I am looking for a crystal among 16 crystals of space group P-6m2 whose longitudinal speed of sound is 2.79 km/s, within 0.20 km/s. Each candidate is calculated in turn with r2SCAN in the unnamed plane-wave code.

The volume per atom of each candidate is known from earlier calculations and is listed below.

| candidate | volume per atom (Å³) |
|---|---|
| CrMoCN | 9.14 |
| W2SiC | 12.55 |
| HfNb3N4 | 10.87 |
| CuRu3 | 13.22 |
| RbPb2AsBr2 | 33.74 |
| SrCdSi | 27.07 |
| AlGaIn2Se6 | 24.59 |
| Nb2SiC | 13.90 |
| RbSr2AsBr2 | 35.55 |
| RbGe2AsBr2 | 28.32 |
| TiNbN2 | 10.29 |
| SrMgSi | 27.97 |
| ZrNb2MoN4 | 10.79 |
| Cu3Ag3Sn2 | 16.57 |
| Ta2NbCN2 | 11.01 |
| NbW2CN2 | 10.45 |

The choice is guided by earlier results for crystals of space group P-6m2. In these, crystals with a larger volume per atom mostly have a lower longitudinal speed of sound.

I start with W2SiC, which gives 6.32 km/s. The result is above the target. I turn to a crystal with a larger volume per atom, RbGe2AsBr2 (28.32 Å³), which gives 3.45 km/s. The last two results, on a straight line, call for a volume per atom near 31.95 Å³. RbPb2AsBr2 comes closest with 33.74 Å³ and gives 2.79 km/s. At 2.79 km/s, RbPb2AsBr2 satisfies the target of 2.79 km/s. In total, three runs were made.